### Using the biaxial strain in the (001) plane to bring the volume per atom of ZrHf2NbO8 (Pmm2) to a chosen value

We wanted to find the biaxial strain in the (001) plane at which ZrHf2NbO8 (Pmm2) had a volume per atom of 10.658 Å³, give or take 0.020 Å³. For that we ran PBEsol in GPAW 26.7.0. Only the settings -0.8, 0, +0.8 and +1.6 % are admissible for the calculations.

The first run, at 0 %, gave 10.783 Å³. Since stretching a crystal usually gives it more volume, and our value was too high, we went to -0.8 % next. It came out at 10.653 Å³. So we had hit the target within the tolerance and stopped. Interpolated between the runs, the exact value of 10.658 Å³ sat at about -0.769 %.